### The lattice parameter a of TiTaRu2 (P4/mmm) as a function of pressure

The aim of this series is to determine at which pressure the lattice parameter a of TiTaRu2 (P4/mmm) reaches 3.1005 Å, within 0.0020 Å. Calculations with PBE in VASP 6.6.1 are used to answer this. Runs are possible at 0, 2, 4 and 8 GPa and at no other settings.

The initial run was made at 0 GPa and produced 3.1102 Å. The value obtained so far is too high. Since pressure usually shortens the lattice parameters, the next run was made at 2 GPa, which gives 3.1001 Å. The result is within the tolerance, so no further runs are required.